I sought the volume per atom at which the band gap of BAs (zinc blende) reaches 1.26 eV within 0.01 eV, using RPBE+D4 calculations in VASP. Calculations can be carried out only at the following settings: 12.808, 13.081, 13.354, 13.626, 14.171 and 14.444 Å³.

I started the search at 12.808 Å³, which gave 1.13 eV. My first run, at an end of the range of settings, fell short of the target. With every remaining setting on one side of it, I continued with 13.081 Å³ and obtained 1.16 eV.

A linear estimate from the last two runs places the target near 13.99 Å³. I therefore ran at 14.171 Å³, the closest setting available, and obtained 1.26 eV. This is close enough to 1.26 eV to fall within the tolerance, so no further runs were needed.

All runs described above are collected below in the order in which they were made.

| volume per atom (Å³) | band gap (eV) |
|---|---|
| 12.808 | 1.13 |
| 13.081 | 1.16 |
| 14.171 | 1.26 |